The task is to find, among 9 crystals that contain potassium, one with a minimum direct gap of 0.4 eV ± 0.1 eV. The candidates are calculated one after another with RPBE in SIESTA. Before these calculations, the structures had been relaxed with a different method, PBEsol.

The following table gives the known mean atomic mass of every candidate.

```
candidate,structure,mean atomic mass (u)
K2GeF6,P-3m1,29.42
KLaO2,P6_3/mmc,52.50
KNbO3,P4mm,36.00
KAg2SbTe4,I-42m,110.87
KPd2O3,R-3m,49.99
KLaZrTiO6,F-43m,41.31
KLaHfTiO6,F-43m,50.04
KBrO4,I4_1/a,30.50
KLaTiSnO6,F-43m,44.06
```

For crystals that contain potassium, earlier results suggest that a higher mean atomic mass usually comes with a smaller minimum direct gap, so the choice follows that trend.

The calculation for KBrO4, the first candidate, gives a minimum direct gap of 3.2 eV. The value is too high. Moving to a higher mean atomic mass, we calculate KLaO2, whose mean atomic mass is 52.50 u, and obtain 1.4 eV. This is too high, so a crystal with a higher mean atomic mass is taken next: KAg2SbTe4, with 110.87 u. It gives 0.4 eV. Since this value is within the tolerance of the target, the crystal is the one sought, found after three runs.